Target: a density of 5.277 g/cm³ for Ti2VMoSi4 (Pmm2), within 0.020 g/cm³. The setting varied is biaxial strain in the (010) plane, and each run uses PBE in VASP 6.6.1. The available settings are limited to -3, -1.5, 0, +1.5 and +3 %.

First run: 4.910 g/cm³ at +3 %.
Current value: too low. As stretching a crystal usually lowers its density, the search turns to 0 %, which returns 5.076 g/cm³.
From the last two runs, a linear estimate places the target at roughly -3.6 %. The run at -3 %, the nearest setting, yields 5.288 g/cm³.
The result is close enough to the target, and no further runs are needed.

All runs described above are listed below in the order in which they were carried out.

| strain (%) | density (g/cm³) |
|---|---|
| 3 | 4.910 |
| 0 | 5.076 |
| -3 | 5.288 |